Density of WSiGe (I4mm) as a function of biaxial strain in the (001) plane, and where it meets the target

The question here is at which biaxial strain in the (001) plane the density of WSiGe (I4mm) reaches 11.37 g/cm³, within 0.05 g/cm³. I answered it with PBE calculations in VASP. I should say that runs are possible at -3, -1.5, 0, +1.5 and +3 % and at nothing in between.

I started at 0 %, which gave 10.84 g/cm³. Up to now the value is too low. It is known that stretching a crystal usually lowers its density. Following that, the search moves on to -1.5 %, where the result is 11.09 g/cm³.

The linear estimate from the two latest runs is about -3.2 %. At -3 %, the nearest setting available, the result was 11.34 g/cm³. This result is close enough to 11.37 g/cm³, so no further runs are needed. The search took three runs in total.